We looked among 11 crystals of space group Pm for one whose electronic permittivity came to 2.690, within 0.200, calculating one candidate after another with PBEsol in the unnamed plane-wave code.

The table below shows the band gap for every candidate, taken from earlier calculations.

```
candidate     band gap (eV)
Si7GeC8                1.90
Cs4Sn4Br5Cl7           2.73
Si5GeN8                3.99
Mg3CdTe4               1.79
Mg4ClF7                4.30
GaAl3N4                3.48
Ca4Cl5F3               4.76
ScAl2GaN4              3.17
Ca4ClF7                5.88
SiGeSnN4               1.69
Si3Ge2PbN8             1.31
```

Among crystals of space group Pm, a larger band gap had mostly gone together with a lower electronic permittivity in earlier results. The search made use of this.

The calculation for ScAl2GaN4, the first candidate, gave 5.577. The value was too high, pointing to a larger band gap. The next candidate, Ca4Cl5F3 with 4.76 eV, gave 3.082. Too high, and the search moved to a larger band gap, choosing Ca4ClF7 (5.88 eV), which gave 2.431. That was where the search stopped. Both the earlier results and the guiding rule pointed to a band gap between 4.76 eV and 5.88 eV, but none of the remaining candidates sat in that window. Ca4ClF7 had come closest, at 2.431.